At which thickness of a film with (10-10) faces does the minimum direct gap of InP (wurtzite) come to 1.7 eV, within a tolerance of 0.1 eV? Calculations with PBE, carried out in VASP, are used to answer this. Runs were possible at 3.6, 7.3, 10.9 and 14.5 Å only, and the discussion below is confined to these settings.

The search begins at 7.3 Å, where the result is 1.2 eV. The result is too low. Since one run alone does not indicate the direction in which to proceed, a further calculation follows at 10.9 Å, which yields 1.0 eV.

The previous step took the value further from the target. Reversing direction, a run at 3.6 Å yields 1.7 eV. As this value is within the tolerance of the target, the search is concluded, having required three runs in total.